Using the unnamed code with r2SCAN, we search for the share of K replaced by Cs at which the static permittivity of KTlO (C2/m) equals 9.6, allowing 0.1. Runs can be performed at 0, 25, 50, 75 and 100 %, but not at any intermediate setting.

Our first run is at 75 % and gives 10.4.

That is above the target. A second run, at 50 %, gives 10.0 and shows the direction.

Drawing a straight line through the latest two points puts the target near 25 %. At 25 %, the closest setting, the result is 9.9.

The last step went the right way but not far enough, so we go on to 0 %, which gives 9.6.

That result meets the target of 9.6 within the tolerance, and we stop after four runs.